This section determines the share of Se replaced by S for which MgSe (zinc blende) has a mean nearest-neighbour distance of 2.4443 Å, with a tolerance of 0.0060 Å. The calculations were done with GPAW 26.7.0 at the PBEsol level. Calculations are available only at the following settings: 0, 25, 50 and 100 %.

A first calculation at 0 % yields 2.5705 Å. Starting from an end setting gave a result that is too high. The search therefore proceeds in the one direction left open, to 50 %, where the result is 2.4867 Å.

Continuing in the same direction, a run at 100 % gives 2.4467 Å. This is within the tolerance, and the search ends.